The aim is to find the biaxial strain in the (110) plane that gives Ca6SbAsN2 (Fm-3m) a volume per atom of 21.583 Å³, within 0.090 Å³. This is worked out with a series of calculations using PET-OMat-S in UPET. Runs are possible at -2.4, -1.2, 0, +1.2 and +2.4 %, and at no other settings.

At 0 %, the first calculation comes out at 22.425 Å³. The value so far is too high. Since stretching a crystal usually gives it more volume, the next setting to try is -2.4 %, which gives 21.582 Å³. This meets the target of 21.583 Å³ within the tolerance, so no further runs are needed. In all, the search took two runs.